Adjusting the biaxial strain in the (001) plane to obtain a chosen strain normal to the plane for Sc3Al3Ga2P8 (Cmm2)

The aim is to find the biaxial strain in the (001) plane at which the strain normal to the plane of Sc3Al3Ga2P8 (Cmm2) reaches 1.9 %, within 0.2 %. Calculations with PBEsol in VASP 6.6.1 are used to answer this. Only the settings -1.6, -0.8, +0.8 and +1.6 % were available for the runs.

Starting from -0.8 %, the first result is 0.9 %.

At this point the result is too low. It is known that a crystal that is stretched in a plane usually gets thinner across it. This points the search toward -1.6 %, where the value is 1.9 %. This meets the target of 1.9 % within the tolerance, so the search stops after two runs.